## Finding the strain along [001] under uniaxial stress that gives Zn5Te4Se (Cm) a set band gap

Using LDA in GPAW, we searched for the strain along [001] under uniaxial stress giving a band gap of 0.76 eV for Zn5Te4Se (Cm), to within 0.01 eV. Before these calculations, the crystal structures were relaxed with r2SCAN. The available runs covered 0, +1, +2 and +3 % and no other settings.

We started at 0 %, which gave 0.88 eV. With the first run at one end of the range and its value too high, the remaining settings all lay on one side. We ran +2 % next and obtained 0.77 eV. This met the target of 0.76 eV within the tolerance after two runs in total.